Target: an in-plane stress of 2.899 GPa ± 0.200 GPa for PbTiO3 (P4mm). Setting varied: biaxial strain in the (001) plane. Method: PBEsol, run in VASP 6.6.1. The accessible settings are limited to -1.6, -0.8, +0.8 and +1.6 %.

The first run, at -1.6 %, gives -1.427 GPa. The result so far is too low. As more stretching needs more tensile stress, the search moves to +0.8 %, which yields 1.284 GPa. A linear estimate from the last two runs gives about +2.23 %. The next run uses the nearest setting, +1.6 %, and gives 2.926 GPa. The run at +1.6 % gives 2.926 GPa and meets the target. In all, three runs were needed.